Which of these 9 crystals of space group R-3m has a density of states near the Fermi level of 0.5 states/eV per atom, within 0.1 states/eV per atom? We calculate the density of states near the Fermi level one candidate at a time with optB88-vdW in CP2K 2026.2. For the geometry, we relied on structures relaxed earlier with PBEsol.

The table gives the known mean atomic mass of each candidate.

```
candidate	mean atomic mass (u)
CdAu	154.69
Ta3Al	142.46
YSc3Sb4	88.85
YSc3As4	65.43
AuPt	196.03
YSc3P4	43.46
Zr3Mo2N5	53.56
AlW3	144.63
Zr5Al2C3	54.61
```

Previous calculations on crystals of space group R-3m show a pattern: where the mean atomic mass is higher, the density of states near the Fermi level is mostly higher as well. This steers our choice. Our first calculation, for Zr5Al2C3, gives 0.3 states/eV per atom. That is too low, so we moved to a crystal with a higher mean atomic mass: YSc3Sb4, at 88.85 u. It gives 0.2 states/eV per atom. With YSc3Sb4, the value went the wrong way. So the mean atomic mass is only part of the picture, and we continue. To bring the value up to the target, we chose a crystal with a higher mean atomic mass, namely CdAu at 154.69 u. The result is 0.3 states/eV per atom. The value is too low, so we went for AuPt, which has a higher mean atomic mass of 196.03 u. It gives 0.6 states/eV per atom. This crystal meets the target of 0.5 states/eV per atom, which completes the search.